## Control of the density of FeNiSi2 (Pmn2_1) by biaxial strain in the (001) plane

This search seeks the biaxial strain in the (001) plane at which the density of FeNiSi2 (Pmn2_1) equals 6.13 g/cm³ within 0.02 g/cm³, computed with PBEsol in GPAW 26.7.0. The accessible settings are restricted to -4.5, -3, -1.5 and 0 %.

A first calculation at -4.5 % yields 6.43 g/cm³.

The result so far is too high. Given that stretching a crystal usually lowers its density, -1.5 % is run next and yields 6.23 g/cm³.

The last two results, joined by a straight line, meet the target near 0.0 %. At 0 %, the closest available setting, the value is 6.12 g/cm³.

With this result within tolerance, the search for 6.13 g/cm³ ends.